The share of Be replaced by Ga at which the lattice parameter a of TiBe (CsCl type) reaches 4.362 Å, within 0.020 Å, was sought by calculations at the r2SCAN level with VASP. No runs can be carried out except at 0, 33.3, 66.7 and 100 %.

At 100 %, a value of 4.456 Å was obtained in the first run.

A value above the target was obtained in the first run, which used a setting at one end of the range. The search is therefore continued on the one remaining side, with 66.7 %. The result is 4.359 Å.

This lies within the tolerance, and the search is ended.

Interpolation between the runs places the exact target of 4.362 Å at about 67.7 %.